# How the volume per atom of Si5GeC2 (R3m) depends on biaxial strain in the (0001) plane: status of the search

For Si5GeC2 (R3m), I want to know at which biaxial strain in the (0001) plane the volume per atom equals 15.3 Å³ to within 0.1 Å³. I run UPET with PET-OMat-S at a series of settings to find out. Runs are possible only at -1, 0, +1 and +2 %, so the answer has to come from these settings.

My first calculation was at 0 %. The result is 15.1 Å³. The value so far was too low. Since stretching a crystal usually gives it more volume, I moved to +1 %, on the side this points to, and obtained 15.3 Å³. This result lies within the tolerance, and I ended the search at this point.